The task is to find, among 12 crystals of three elements, a crystal with a mean nearest-neighbour distance of 2.069 Å within 0.050 Å. We use PET-OMAD-S in UPET and treat the candidates one by one.

The table below gives the known mean atomic mass of each candidate.

| candidate | structure | mean atomic mass (u) |
|---|---|---|
| YInAg2 | Heusler | 104.87 |
| Ga3InSb4 | Pmm2 | 101.38 |
| LiSbTe2 | R-3m | 95.97 |
| V3MoN4 | P-6m2 | 38.10 |
| Al2Ge2O7 | C2/c | 28.29 |
| ZnGeAs2 | P-4m2 | 71.96 |
| HfNb3N4 | P-6m2 | 64.15 |
| Nb6As5P | C2 | 80.25 |
| PdB3P3 | Amm2 | 33.11 |
| BaCuO2 | Cmcm | 58.22 |
| KHgS | C2/m | 90.58 |
| Zn2SeS | Pmn2_1 | 60.45 |

For crystals of three elements, previous results indicate that mean atomic mass and mean nearest-neighbour distance mostly rise together, so that a higher mean atomic mass points to a larger mean nearest-neighbour distance. This serves as a guide in the search.

For KHgS, our first candidate, the calculation yields 2.813 Å. The value lies above the target. We therefore choose V3MoN4, with a lower mean atomic mass of 38.10 u, and obtain 2.068 Å. Here the result agrees with the target of 2.069 Å, which identifies this crystal as the one sought.